This section determines, by calculation with PET-MAD-S 1.6 in UPET 0.3.1, the strain along [100] under uniaxial stress that gives NbAl2Ni9 (P4/mmm) a transverse strain of -0.452 % to within 0.050 %. At settings other than -1.5, -0.75, +0.75 and +1.5 %, no runs could be done.

A first run is made at -0.75 %. It gives 0.260 %.

The current result is too high, and a crystal that is stretched in one direction usually shrinks across it. This fixes the side on which the next setting is chosen. At +0.75 % the calculation gives -0.245 %.

A straight line fitted through the two latest points meets the target near +1.36 %. The closest setting available, +1.5 %, yields -0.484 %.

This lies within the tolerance, and the search ends after three runs.

All runs of this section are collected in the following table in chronological order.

| strain (%) | transverse strain (%) |
|---|---|
| -0.75 | 0.260 |
| 0.75 | -0.245 |
| 1.5 | -0.484 |